**Finding the pressure at which Cs2AgBiIBr5 (I4mm) reaches a target band gap**

We look for the pressure at which Cs2AgBiIBr5 (I4mm) has a band gap of 0.820 eV. A difference of 0.020 eV is allowed. The runs use PBEsol in Quantum ESPRESSO. The choice is limited to 0, 2, 4 and 6 GPa. A run at a setting in between is not possible.

We start at 6 GPa. The result is 0.686 eV. The first setting lies at the end of the range. Its value is too low. So the search continues on the one side that is left, with 4 GPa. This gives 0.764 eV. By a straight line through the last two runs, the target lies near 2.6 GPa. The nearest setting is 2 GPa. It yields 0.853 eV. We end with the pair 2 GPa and 4 GPa. They are neighbours, and their results lie on either side of 0.820 eV. Neither is within the tolerance. The closer one is 2 GPa, at 0.853 eV. Along a straight line between the two results, the target would be reached at about 2.7 GPa.